### Search over pressure for a chosen band gap of ScAl3O6 (P-3m1)

The question here is which pressure brings the band gap of ScAl3O6 (P-3m1) to 6.05 eV, within 0.01 eV. I ran HSE06 in VASP to find it. I used structures relaxed with PBE as input for these calculations. The available runs cover 0, 4, 8 and 12 GPa and nothing in between.

The run at 0 GPa comes out at 5.85 eV. My first run used a setting at one end of the available range, and the value came out too low. That left only the settings on one side. I ran 4 GPa next, and it gave 6.02 eV. The last step went the right way but not far enough, so I go further, to 8 GPa. It gives 6.05 eV. That is close enough, so no further runs were needed.

For reference, here are all the runs from this entry, in the order they were made.

| pressure (GPa) | band gap (eV) |
|---|---|
| 0 | 5.85 |
| 4 | 6.02 |
| 8 | 6.05 |